### Finding a match for a given density in crystals of space group P4/mmm

Search among 13 crystals of space group P4/mmm for a density of 8.38 g/cm³, tolerance 0.20 g/cm³. Method: PBE in the unnamed code, one candidate per run.

The table lists the known mean atomic mass of each candidate.

```
candidate  mean atomic mass (u)
InSe3                        88
Zn2SeS                       60
GaWTe3                      127
GaO4                         27
BeTeS4                       44
Be2Ir                        70
NiGe3                        69
MoTe2                       117
AlAs5                        67
Cd2BiO2                      93
WSe3                        105
LaScF2                       55
Si3Ge                        39
```

For crystals of space group P4/mmm, earlier results show a trend: those with a higher mean atomic mass mostly have a higher density. The search uses this.

1. First candidate: NiGe3. Its density is 6.69 g/cm³.
2. Too low. We choose Cd2BiO2, with a higher mean atomic mass of 93 u. It gives 7.17 g/cm³.
3. The value falls short. A crystal with a higher mean atomic mass should help. MoTe2, at 117 u, gives 6.67 g/cm³.
4. The result for MoTe2 moved away from the target, against the rule of thumb. The mean atomic mass does not decide alone. The search continues. Since the value is too low, the next choice is GaWTe3, with a higher mean atomic mass of 127 u. Its result is 8.28 g/cm³.

This is the crystal that was looked for. The search ends after four runs.